At which thickness of a film with (100) faces does the electron affinity of HfO2 (P4_2/nmc) reach 2.160 eV, within 0.020 eV? To answer this, calculations with PBE in VASP are run at several settings. Before these calculations, the crystal structures had been relaxed with a different method, namely PBEsol. In answering it, we can draw only on calculations at 3.6, 5.3, 7.1 and 8.9 Å, the settings at which runs are possible.

We begin at 8.9 Å, where the calculation yields 1.835 eV. An extreme setting was used for the first run, and the value it produced is too low. This leaves settings on one side only, and the natural next step is 7.1 Å. That run gives 2.023 eV.

That step was in the right direction but too small, and a run further along at 3.6 Å yields 2.173 eV. That is within the tolerance around the target of 2.160 eV, which brings the search to an end.